For ZrS2 (CdI2 type), we seek the strain along [11-20] under uniaxial stress at which the mean nearest-neighbour distance equals 2.5616 Å within 0.0007 Å, using rev-vdW-DF2 calculations in VASP 6.6.1. For reference, the available settings are -2.4, -1.6, -0.8 and 0 %, and no others.

The search starts at 0 %, with a result of 2.5659 Å. It is known that stretching a crystal usually moves its atoms apart. With the current value too high, the next setting to try is -0.8 %, which yields 2.5613 Å. That is close enough to the target of 2.5616 Å, and the search stops here. By interpolation, the value would equal 2.5616 Å at about -0.748 %.